We want to find, among 15 crystals of four elements, one with a minimum direct gap of 4.360 eV, give or take 0.100 eV. I calculate the minimum direct gap with PBEsol in GPAW for one candidate after the other. I should mention that the geometries were relaxed with PBE before these calculations were done. The mean atomic mass of each candidate is already known and is listed below.

| candidate | structure | mean atomic mass (u) |
|---|---|---|
| ScNbSi2O8 | I-4m2 | 26.84 |
| Na2Bi2SeS3 | Imm2 | 79.89 |
| Li2HfWS6 | R3 | 56.86 |
| Sc2Sb2Te5Se | Pm | 105.04 |
| WMoTeO9 | Amm2 | 45.95 |
| TiZn2SnO6 | C2/m | 39.33 |
| AlGa2SbAs2 | Cm | 73.01 |
| MgAlInO4 | Imma | 32.87 |
| Ta2NbVO10 | Pm | 47.55 |
| Li2TaNbSe6 | R3 | 76.16 |
| Li8SiGeO8 | Amm2 | 15.79 |
| MgZn2Cd3S6 | P3m1 | 57.05 |
| Sr2HfTiO6 | P4/m | 49.76 |
| Al2Ga3InN6 | P3m1 | 38.50 |
| BaZrAl2O6 | P4/mmm | 37.85 |

In earlier results for crystals of four elements, the ones with a higher mean atomic mass were mostly the ones whose minimum direct gap was smaller, and that guided the order of the search. The first candidate was MgZn2Cd3S6, with a minimum direct gap of 1.304 eV. That is too low, so the next candidate has a lower mean atomic mass: Li8SiGeO8, with 15.79 u. It gave 4.382 eV. That matches the target of 4.360 eV within the tolerance, so this is the crystal I was looking for. It took two runs to find it.